Among 8 crystals of space group R-3, the one with an effective hole mass of 3.1 mₑ, within 0.1 mₑ, is sought. The effective hole mass is calculated for one candidate at a time with rVV10 in the unnamed plane-wave code.

Values of band gap from earlier calculations are given below for all candidates.

```
candidate  band gap (eV)
ZnSiSe3              0.3
Cu2ReCl6             0.4
SiBiTe3              0.4
Na2ReCl6             0.9
La2MnCdO6            1.9
MnSbS3               0.3
Ag2ReCl6             0.7
Li2ReCl6             0.9
```

For crystals of space group R-3, a larger band gap has been found in earlier results to go mostly with a larger effective hole mass, and the selection was guided accordingly. The search is started with ZnSiSe3, which gives 0.3 mₑ. A crystal with a larger band gap is required because the result lies below the target. La2MnCdO6, with a band gap of 1.9 eV, is calculated next and gives 3.1 mₑ. As this value lies within the tolerance of the target, the search among the crystals was concluded with this candidate.